The work function of WP2 (C2/m) was calculated with GPAW 26.7.0 at the PBEsol level for several values of the thickness of a film with (100) faces, until a value of 4.69 eV was reached within 0.01 eV. The search is limited to the values 3.7, 7.4, 11.1 and 14.8 Å, at which calculations can be performed.

A value of 4.66 eV resulted from the initial run at 14.8 Å. The first run was performed at an end of the range of settings and fell short of the target. The remaining candidates therefore lay on one side only, and the calculation was repeated with 7.4 Å, giving 4.74 eV. Since the target is bracketed by the runs at 7.4 Å and 14.8 Å, a run at 11.1 Å, between the two, was performed, yielding 4.70 eV. With this value, the target is reproduced within the tolerance, and the search was terminated.